Which of 10 crystals that contain magnesium has an elastic constant C13 of 95.8 GPa, within 1.0 GPa? The elastic constant C13 is calculated with PET-OMat-S in UPET, one candidate at a time.

Earlier calculations give the mean nearest-neighbour distance for each candidate, as listed below.

```
candidate            mean nearest-neighbour distance (Å)
Ca3Gd2Mg3 (R-3m)                                   3.249
Mg2HgAs2 (P3m1)                                    2.752
Mg2ZnTe2S (P3m1)                                   2.607
MgHgTeSe (P4/mmm)                                  2.934
Mg2GaCuSe4 (I-42m)                                 2.493
Mg3CdO4 (P-4m2)                                    2.028
Mg3CdTe3Se (P4/mmm)                                2.961
KMgAs (P6_3mc)                                     2.893
MgHg4SeS4 (R3m)                                    2.570
Mg5HgS6 (P3m1)                                     2.478
```

In earlier results for crystals that contain magnesium, crystals with a larger mean nearest-neighbour distance mostly show a lower elastic constant C13, and the candidates are chosen accordingly.

The first candidate is MgHgTeSe, with an elastic constant C13 of 31.4 GPa.

Too low. Next comes Mg3CdO4, whose mean nearest-neighbour distance is smaller at 2.028 Å, and it gives 95.7 GPa.

With the target of 95.8 GPa met within the tolerance, this crystal is the one that was looked for.